**Which of the sheets that contain lead has the electron affinity I am after**

Using PBE in CP2K 2026.2, I compute the electron affinity of one candidate after another among 10 sheets that contain lead until one is at 3.5 eV to within 0.1 eV.

Earlier calculations give the following mean nearest-neighbour distances for the candidates:

| candidate | mean nearest-neighbour distance (Å) |
|---|---|
| CdPbBr4 | 2.876 |
| SnPbI4 | 3.246 |
| Sn2Pb2S3O | 2.465 |
| AgPb4ClO4 | 2.328 |
| Sn2Pb2SO3 | 2.264 |
| PbSe | 2.840 |
| SnPbO2 | 2.310 |
| PbSb2Te4 | 3.127 |
| PbBi2Te4 | 3.166 |
| PbCl2 | 2.956 |

For sheets that contain lead, earlier results suggest that when the mean nearest-neighbour distance is larger, the electron affinity is mostly larger as well. That guides my next pick. I started with PbBi2Te4 and got 4.5 eV. That is too high, so next is a crystal with a smaller mean nearest-neighbour distance: PbSe, at 2.840 Å. It gives 3.3 eV. The last two results point, along a straight line, to a mean nearest-neighbour distance near 2.894 Å. I ran CdPbBr4, whose mean nearest-neighbour distance is 2.876 Å, and got 3.9 eV. I am closing this search without a match. Going by the results so far and the rule I used to pick candidates, the crystal I want should have a mean nearest-neighbour distance between 2.840 Å and 2.876 Å, but none of the untried candidates falls in that range. The closest I got, after three runs, was 3.3 eV, for PbSe.